## Searching among films that contain indium for a given band gap

The question is which of 13 films that contain indium reaches a band gap of 1.7 eV, within 0.1 eV. We answer it by calculating one candidate after the other with PBEsol in GPAW 26.7.0.

The mean nearest-neighbour distance of each candidate is known from earlier calculations and is listed below.

```
candidate           crystal structure                     film  mean nearest-neighbour distance (Å)
AlInO3(11-20)                     R3m                    6.5 Å                                1.882
InSn(010)                           –  10 Å, In at the surface                                3.136
Al2GaInTe3Se(010)                Immm                    8.8 Å                                2.817
Al2Ga2InAs5(11-20)                R3m                    6.1 Å                                2.471
InCuSeS(010)                       Cc                   11.9 Å                                2.338
AlInTl2Se4(100)                 I-42m                    4.0 Å                                2.664
InAg3(10-10)                    P-3m1                   10.4 Å                                2.825
GaIn2Sb3(100)                    Imm2                    9.0 Å                                2.702
Li2InAg(110)                    F-43m                    4.6 Å                                2.714
In4Sn(001)                          –  13 Å, Sn at the surface                                2.962
InN(11-20)                   wurtzite                    5.3 Å                                2.089
AlInP2(010)                        Cm                    4.0 Å                                2.351
InBiS3(010)                    P2_1/m                    5.8 Å                                2.465
```

Among films that contain indium, a larger mean nearest-neighbour distance has mostly gone together with a smaller band gap in earlier results, and this guides our choice. The first candidate is InAg3(10-10), and its band gap comes out as 0.0 eV. Since we are below the target, we choose a crystal with a smaller mean nearest-neighbour distance. InN(11-20), at 2.089 Å, gives 0.4 eV. The result is below the target. We therefore try AlInO3(11-20), with a smaller mean nearest-neighbour distance of 1.882 Å, and obtain 1.7 eV. This value is within the tolerance, so this crystal is the one we wanted.